## How the share of Hg replaced by Cd controls the Debye temperature of HgTe (zinc blende)

Here the task is to find which share of Hg replaced by Cd gives HgTe (zinc blende) a Debye temperature of 118.0 K, within 2.0 K, and PET-OMAD-S calculations in UPET 0.3.1 do the work. We're limited here, because the only settings available for a run are 0, 25, 50, 75 and 100 %.

We start at 0 %, which gives 108.6 K. An extreme setting was tried first, and its value is too low. The search therefore moves to the remaining side, starting with 25 %, which yields 118.7 K. That is close enough, and with two runs made the search is finished.